For CuAu (P4/mmm), I look for the biaxial strain in the (001) plane that brings the mean nearest-neighbour distance to 2.713 Å, with a tolerance of 0.001 Å. Each run is a PET-OMat-S calculation in UPET. The settings at which I am able to carry out runs are -2, -1, 0, +1 and +2 %.

A run at 0 % comes first, and it yields 2.708 Å.
That is too low, and a single run does not tell me which way to go, so I make a second run at −2 %. It gives 2.719 Å.
If I draw a straight line through the last two results, it meets the target near −0.9 %. I run the closest available setting, −1 %, and obtain 2.714 Å.
With this I have reached 2.713 Å within the tolerance, after three runs in all.